### Finding the share of S replaced by Se that gives LiS (P6_3/mmc) a target density

Target: a density of 2.9 g/cm³ for LiS (P6_3/mmc), give or take 0.1 g/cm³. The setting to find is the share of S replaced by Se. Calculations are done with r2SCAN+rVV10 in VASP. The available settings are 0, 25, 50, 75 and 100 %. There are no runs at any other setting.

The first run is at 0 % and gives 2.0 g/cm³.

We started at one end of the settings and landed too low. So the search continues on the only side left, with 50 %, giving 2.9 g/cm³. That is close enough to 2.9 g/cm³, within the tolerance, so the search ends after two runs.